Task: find the biaxial strain in the (0001) plane that gives WSiC2 (P6_3mc) a maximum zone-centre phonon frequency without LO shift of 757.24 cm⁻¹, within 5.00 cm⁻¹. The answer comes from PBE calculations done in the unnamed code. A run can be set up at -1.5, 0, +1.5 and +3 %, but not at any other setting.

The search starts at +3 %. The result is 698.14 cm⁻¹. An end setting was tried first, and the value it gave lies below the target. The remaining candidates are therefore all on one side. 0 % is next and yields 760.03 cm⁻¹. This result is close enough to the target, so no further run is needed. Between the runs, the value would be exactly 757.24 cm⁻¹ at about +0.14 %, by interpolation.